The pressure is sought at which the lattice parameter a of Y2HfTiO7 (Cm) reaches 25.4479 Å, within 0.0400 Å. This is answered by calculations with r2SCAN in the unnamed plane-wave code. No settings other than 0, 2.5, 5 and 10 GPa can be used for the runs.

The starting point is 0 GPa. There, 25.7322 Å is found. 2.5 GPa is chosen next. The reason is that the current value is too high and pressure usually shortens the lattice parameters. The run at 2.5 GPa gives 25.5202 Å. The target is approached but not reached. A run further on, at 10 GPa, gives 24.9966 Å. The results at 2.5 GPa and 10 GPa lie on either side of the target. A run at 5 GPa, between the two, gives 25.3368 Å. No setting meets the tolerance. The target of 25.4479 Å lies between the results of 2.5 GPa and 5 GPa, which are neighbours among the available settings. Neither result is close enough. The nearest is obtained with 2.5 GPa, at 25.5202 Å. A straight line between the two results reaches the target at about 3.5 GPa.

For reference, the runs are tabulated below in the sequence in which they were performed.

```
pressure (GPa),a (Å)
0,25.7322
2.5,25.5202
10,24.9966
5,25.3368
```